Calculations with VASP 6.6.1 at the PBEsol level were carried out candidate by candidate to find which of 8 calcium-doped crystals that contain magnesium has a change in volume per atom of -0.8 % within 0.1 %. For each candidate, the table below gives the distance to the site's neighbours obtained in earlier calculations.

| candidate | crystal structure | defect | mean distance to neighbours (Å) |
|---|---|---|---|
| Mg3B2O6 | Pnnm | Ca-doped, cell of 44 atoms | 2.27 |
| SrMg2 | P6_3/mmc | Ca-doped, cell of 36 atoms | 3.74 |
| BaMg2 | P6_3/mmc | Ca-doped, cell of 36 atoms | 3.80 |
| KMgP | Cmme | Ca-doped, −4.5% biaxial strain in the (110) plane, cell of 24 atoms | 3.42 |
| LaMg3 | Fm-3m | Ca-doped, cell of 32 atoms | 3.18 |
| MgTe | wurtzite | Ca-doped, cell of 36 atoms | 3.00 |
| Mg2Si | antifluorite | Ca-doped, cell of 24 atoms | 2.82 |
| MgO | rock salt | Ca-doped, cell of 54 atoms | 2.22 |

For calcium-doped crystals that contain magnesium, earlier results indicate that the change in volume per atom is mostly smaller where the distance to the site's neighbours is larger. We use this to guide the choice.

The first candidate is Ca-doped BaMg2, with a calculated change in volume per atom of -1.2 %. With the result below the target, we turned to Ca-doped SrMg2, whose distance to the site's neighbours of 3.74 Å is smaller, and found -0.8 %. As this value agrees with -0.8 % within the tolerance, this is the crystal sought, and the search ends here.